### Searching among crystals that contain nickel for a crystal with a chosen density

The aim is to find which of 12 crystals that contain nickel has a density of 11.7 g/cm³, within 0.2 g/cm³, calculating one candidate at a time with SevenNet-l3i5 in SevenNet 0.13.0.

The table gives the known mean atomic mass of every candidate.

| candidate | structure | mean atomic mass (u) |
|---|---|---|
| CoNiSi | P6_3/mmc | 48.57 |
| CoNiPd2 | Cm | 82.62 |
| AlNi | CsCl type | 42.84 |
| MnNi6Pt | P4/mmm | 75.27 |
| Ni3W2Si | P6_3/mmc | 95.31 |
| NiRu11 | Pmm2 | 97.54 |
| Al6NiRh2Ru3 | Immm | 60.80 |
| NiPt5Si2Ge2 | Cm | 123.55 |
| HfNbNi2 | P4/mmm | 97.20 |
| Mn2FeNi | P2/m | 56.10 |
| NiCu2Pt | R3m | 95.22 |
| GaNi | CsCl type | 64.21 |

Among crystals that contain nickel, a higher mean atomic mass has mostly gone with a higher density in earlier results, and the choice here follows this. The first candidate is HfNbNi2, with a density of 10.4 g/cm³. The value lies below the target. A candidate with a higher mean atomic mass is needed. NiPt5Si2Ge2, at 123.55 u, gives 13.3 g/cm³. Since the result is above the target, NiRu11 is chosen next for its lower mean atomic mass of 97.54 u. Its result is 11.7 g/cm³. With this result the crystal that was looked for has been found.